Finding the pressure at which ZrGeO4 (I4_1/a) attains a chosen lattice parameter a

I sought the pressure at which the lattice parameter a of ZrGeO4 (I4_1/a) reaches 4.848 Å within 0.004 Å, using rigid-ion Morse calculations in LAMMPS. Calculations can be carried out only at the following settings: 0, 5, 10 and 15 GPa.

The initial calculation at 10 GPa resulted in 4.873 Å.

Given that pressure usually shortens the lattice parameters, and that the value so far was too high, the appropriate next setting was 15 GPa. At this setting I found 4.850 Å. With this value inside the tolerance, I stopped the search after two runs in total.